Pressure as a means of fixing the volume per atom of BaNaNbBiO6 (F-43m)

Target: a volume per atom of 13.96 Å³ ± 0.06 Å³ for BaNaNbBiO6 (F-43m). Parameter varied: pressure. Method: r2SCAN, VASP 6.6.1. Only the settings 0, 4, 8, 12 and 16 GPa are available for the calculations.

The first run is made at 0 GPa and gives 14.66 Å³. At this stage the result is too high, and pressure lowers the volume per atom. Setting 4 GPa is therefore run next. It gives 14.28 Å³.

The last two runs, joined by a straight line, place the target at about 7.4 GPa. At 8 GPa, the nearest setting available, the result is 13.94 Å³. This meets the target of 13.96 Å³ within the tolerance, and the search stops here.